Target: a lattice parameter a of 3.1478 Å for MoP (WC type), give or take 0.0020 Å. The setting to find is the pressure. Calculations are done with PET-OMAD-S in UPET. The available settings are 0, 2, 4, 6 and 8 GPa. There are no runs at any other setting.

At 0 GPa, the result is 3.1860 Å. The value so far is too high. Since pressure usually shortens the lattice parameters, the next setting to try is 2 GPa, on the side that this points to. It gives 3.1728 Å. A straight line through the last two runs reaches the target at about 5.8 GPa. The nearest available setting is 6 GPa, which gives 3.1484 Å. That meets the target of 3.1478 Å within the tolerance, which ends the search.

The table lists every run described above, in the order in which they were made.

```
pressure (GPa)	a (Å)
0	3.1860
2	3.1728
6	3.1484
```